Target: a minimum direct gap of 3.82 eV, with a tolerance of 0.10 eV, from a pool of 9 crystals of four elements. We calculate candidates one by one with rVV10 in VASP 6.6.1. We used structures already relaxed with r2SCAN and did not relax them again.

The mean atomic mass of each candidate is already known and listed here.

```
candidate    structure  mean atomic mass (u)
LaYAl2O6         P-3m1                    38
AgHgAsTe3           Cc                   128
LuScAl2Se6      P2_1/c                    75
Cd2Ge2N3Cl3         R3                    52
LuScAl2O6       P2_1/c                    37
K2AgSbBr6        Fm-3m                    79
K3NaSe2O8        P-3m1                    30
Ga3AsP2O12          C2                    30
Mg2ZnCdSe4          Cm                    68
```

Earlier results for crystals of four elements show that those with a higher mean atomic mass mostly have a smaller minimum direct gap. We use this to choose the next candidate. Starting with LuScAl2Se6, we get 0.65 eV. That is too low, so the next pick has a lower mean atomic mass: K3NaSe2O8, at 30 u. It gives 3.79 eV. The search stops with this crystal, since it is the one we were looking for.